Using G0W0@PBEsol in VASP, we look for the biaxial strain in the (0001) plane at which NaAlO2 (R-3m) has a band gap of 6.8 eV, give or take 0.1 eV. Before these calculations, all structures were relaxed with PBE. The settings we can compute are limited to -2.4, -1.2, 0, +1.2 and +2.4 %.

At 0 %, the first run gives 7.4 eV.

We are above the target but do not yet know which way to go, so we also run at -2.4 %. That gives 7.7 eV.

The direction was wrong. A run on the other side at +1.2 % gives 7.1 eV.

From a straight line through the two latest points, the target should lie near +3.0 %. At +2.4 %, the nearest available setting, we get 6.8 eV.

We have our answer: +2.4 %, with a result of 6.8 eV. That took four runs.